Finding the biaxial strain in the (001) plane that gives ZnAl2O4 (spinel) the wanted volume per atom

The goal is a volume per atom of 9.498 Å³ for ZnAl2O4 (spinel), within 0.030 Å³. We change the biaxial strain in the (001) plane and calculate the volume per atom with MACE-MPA-0, using MACE 0.3.16. The available settings are -3, -1.5, 0, +1.5 and +3 %. No other values can be used.

We start at 0 %. The result is 9.768 Å³.

So far the result is too high. We use a known fact here: stretching a crystal usually gives it more volume. This points to -3 %, which gives 9.500 Å³. The result at -3 % is 9.500 Å³. This is close enough to 9.498 Å³, so we stop here.